# On the pressure required for a given minimum optical phonon frequency of Ti2CN (P4/mmm)

For Ti2CN (P4/mmm), the pressure is sought at which the minimum optical phonon frequency comes to 235.0 cm⁻¹, within 0.5 cm⁻¹. Each run is a calculation with GFN1-xTB in tblite. The set of settings at which calculations were possible is limited to 0, 2, 4, 6 and 8 GPa.

The starting point is 0 GPa, for which the calculation returns 225.8 cm⁻¹.

A value that is too low at an extreme setting leaves only one direction open. Accordingly, 2 GPa was examined next, and it gave 228.3 cm⁻¹.

A straight line through the preceding two runs meets the target at approximately 7.4 GPa. Since 8 GPa is the nearest setting available, the calculation is made there, giving 234.8 cm⁻¹.

This lies within the tolerance around the target of 235.0 cm⁻¹, and the search ends after three runs.

All of the calculations mentioned in the preceding paragraphs are summarised below in chronological order.

```json
[
  {"pressure (GPa)": 0, "min. optical phonon at Γ (cm⁻¹)": 225.8},
  {"pressure (GPa)": 2, "min. optical phonon at Γ (cm⁻¹)": 228.3},
  {"pressure (GPa)": 8, "min. optical phonon at Γ (cm⁻¹)": 234.8}
]
```